The question is simple to state: what biaxial strain in the (001) plane gives Ba2TaBiO6 (C2/m) a strain normal to the plane of -0.5 %, to within 0.1 %? Calculations with PET-OMAD-S in UPET provide the answer. The settings at which I am able to carry out runs are -1, -0.5, +0.5 and +1 %.

The first run, at -0.5 %, gives 0.5 %. My result is too high at this point. Since a crystal that is stretched in a plane usually gets thinner across it, the next setting should be +1 %. It gives -1.0 %. A straight line through the last two runs reaches the target at about +0.50 %. The nearest setting available is +0.5 %, which gives -0.5 %. With this I have reached -0.5 % within the tolerance, after three runs in all.